Using r2SCAN in VASP, I searched for the pressure that gives Lu2ScAlO6 (I4/m) a lattice parameter c of 7.546 Å, within 0.003 Å. The available settings are 0, 3, 6 and 9 GPa, and I have no runs between them.

The run at 0 GPa comes first and gives 7.602 Å.

The value so far is too high. Since pressure usually shortens the lattice parameters, I moved to 6 GPa, which gave 7.566 Å.

From a straight line through the last two points, the target should lie at about 9.3 GPa. The closest setting I can use is 9 GPa, and it gives 7.547 Å.

With this, the search is done. The result is within the tolerance, and it took three runs.